Which of 14 crystals of three elements has a formation energy of -0.6037 eV/atom, within 0.1000 eV/atom? The formation energy is calculated with PBEsol in the unnamed code, one candidate at a time. The following table gives the known mean atomic mass of each candidate.

| candidate | structure | mean atomic mass (u) |
|---|---|---|
| GePb2C | Cm | 125 |
| ZrHfPb4 | P-1 | 183 |
| Mg3CoO4 | Pm | 24 |
| CuGeO3 | R-3 | 37 |
| FeCoPt6 | I4/mmm | 161 |
| Cd5SeS4 | R3m | 77 |
| ScGaN2 | R-3m | 36 |
| NbAl5Co4 | P4/mmm | 46 |
| Sc2GeTe | I-42d | 73 |
| LiTiO2 | R-3m | 22 |
| Na6MnO4 | P6_3mc | 23 |
| Co12PdIr3 | P-6m2 | 87 |
| Ca2GeO4 | P6_3mc | 31 |
| ScNbS4 | I-4 | 44 |

For crystals of three elements, earlier results suggest that the formation energy tends to be higher when the mean atomic mass is higher. We let this guide the search. For the first candidate, FeCoPt6, we obtain a formation energy of -0.1156 eV/atom. Too high. We therefore choose GePb2C, whose mean atomic mass is lower (125 u), and find 0.9247 eV/atom. This goes against our rule of thumb: GePb2C lies further from the target. Clearly the mean atomic mass does not decide everything, and the search goes on. We are above the target, so we move to ScNbS4, with a lower mean atomic mass of 44 u. Its result is -1.0534 eV/atom. The linear estimate from the last two results is a mean atomic mass of about 62 u. We take Sc2GeTe, whose mean atomic mass of 73 u is nearest, and obtain -0.4713 eV/atom. The result is above the target. The next candidate should have a lower mean atomic mass, so we take NbAl5Co4 (46 u) and obtain -0.5554 eV/atom. This is the crystal we were looking for, so the search ends after five runs.